The biaxial strain in the (100) plane giving Si3Ge (P2/m) a density of 3.24 g/cm³ (within 0.01 g/cm³) is sought. Each run uses PBEsol in the unnamed plane-wave code. Runs are available only at -2.4, -1.6, -0.8 and 0 %.

The first calculation, at 0 %, gives 3.16 g/cm³. -0.8 % was chosen next because stretching a crystal usually lowers its density and the value so far is too low. It gives 3.19 g/cm³.

Estimate by straight line: -2.13 %. Next run at -2.4 %: 3.27 g/cm³. From a linear fit to the last two runs, target near -1.80 %. Closest setting -1.6 % gives 3.23 g/cm³. That meets the tolerance. No further runs needed.